### Screening crystals that contain indium by band gap

The runs below search 9 crystals that contain indium for one with a band gap of 1.397 eV, within 0.040 eV. Candidates are taken in turn, and each is calculated with PBE0@PBE in GPAW 26.7.0. The geometries come from an earlier relaxation with PBE and were kept as they were for the present calculations.

The known mean atomic masses of the candidates are given in the table that follows.

| candidate | mean atomic mass (u) |
|---|---|
| Al2In3As4P (Cm) | 72.9 |
| Al2InAs2P (Imm2) | 58.3 |
| InP (R-3m) | 72.9 |
| InTlF6 (R-3) | 54.1 |
| AlIn2As2P (Cm) | 72.9 |
| Sr2TaInN4 (C2/m) | 65.9 |
| In4AsP3 (P-43m) | 78.4 |
| AlInAs2 (R3m) | 72.9 |
| AlGaIn2N4 (Cm) | 47.8 |

Since earlier results for crystals that contain indium show that those with a higher mean atomic mass mostly have a smaller band gap, the mean atomic mass served as a guide in choosing the next candidate.

The search starts with Sr2TaInN4, whose band gap comes out at 2.152 eV.

That result is too high, so the next candidate is a crystal with a higher mean atomic mass: Al2In3As4P, whose mean atomic mass is 72.9 u. It gives 1.750 eV.

The result is too high. A crystal with a higher mean atomic mass is chosen next, namely In4AsP3, with 78.4 u, and the calculation gives 1.390 eV.

That result matches the target of 1.397 eV, so this crystal is the one that was sought.